**Screening films that contain nitrogen for a target ionisation energy**

We search 11 films that contain nitrogen for one with an ionisation energy of 6.230 eV within 0.100 eV, calculating ionisation energy with RPBE in SIESTA for one candidate at a time. Input structures were relaxed with PBE in a separate step.

From earlier calculations, the candidates have the following band gaps:

| candidate | crystal structure | film | band gap (eV) |
|---|---|---|---|
| GeSnN2(010) | Ima2 | 3.9 Å | 1.038 |
| Si2N2O(110) | Cmc2_1 | 14.2 Å | 3.690 |
| ZnSiN2(11-20) | P3m1 | 7.7 Å | 1.129 |
| SiGeN2O(010) | Cm | 6.0 Å | 1.786 |
| GaInN2(110) | I-42d | 3.4 Å | 1.607 |
| Ga3As2N(100) | I-4m2 | 3.8 Å | 0.348 |
| Ge2N2O(010) | Cmc2_1 | 5.8 Å | 1.505 |
| Sc2AlN3(001) | I4/mmm | 6.5 Å | 0.800 |
| Ba3SbN(11-20) | P6_3/mmc | 7.6 Å | 0.809 |
| ScAl3Ga2N6(010) | C2/m | 8.9 Å | 0.294 |
| InN(10-10) | wurtzite | 12.4 Å | 0.351 |

For films that contain nitrogen, a higher ionisation energy is mostly found together with a larger band gap, according to earlier results. Candidates are chosen accordingly.

The first candidate, ScAl3Ga2N6(010), gives an ionisation energy of 4.740 eV.

The value falls short of the target. GeSnN2(010), whose band gap is larger at 1.038 eV, is calculated next. It gives 4.728 eV.

The rule of thumb fails for GeSnN2(010), showing that band gap is an incomplete guide. Further candidates are evaluated. With the result too low, the search moves to SiGeN2O(010), whose band gap is 1.786 eV, a larger value. It yields 6.263 eV.

This crystal is therefore identified as the one sought, and no further candidates are examined.